Crystals that contain molybdenum: identification of a crystal with a specified Debye temperature

Which of 10 crystals that contain molybdenum has a Debye temperature of 379.66 K within 10.00 K? To answer this, the Debye temperature was calculated candidate by candidate using PET-MAD-S 1.6 in UPET. The mean atomic mass of each candidate, known beforehand, is listed below.

| candidate | mean atomic mass (u) |
|---|---|
| NbMo3 (Immm) | 95.19 |
| MoPb2 (P6_222) | 170.12 |
| NbWMo2 (Heusler) | 117.16 |
| MoH2 (fluorite) | 32.66 |
| TiPtMo2 (P4_2/mmc) | 108.71 |
| AlRu2Mo (Heusler) | 81.27 |
| HfMoN2 (Pnnm) | 75.61 |
| TiMoSiC (R3m) | 45.98 |
| WMoB4 (P-3m1) | 53.84 |
| RuMoN2 (Pnnm) | 56.26 |

Earlier results for crystals that contain molybdenum show that those with a higher mean atomic mass mostly have a lower Debye temperature. This trend guided the choice of candidates.

1. For TiMoSiC, the first candidate, the calculated Debye temperature is 579.54 K.
2. Since the value exceeds the target, NbMo3 was taken next because of its higher mean atomic mass of 95.19 u. The result is 382.31 K.

The result matches the target of 379.66 K within the tolerance, so this is the crystal sought.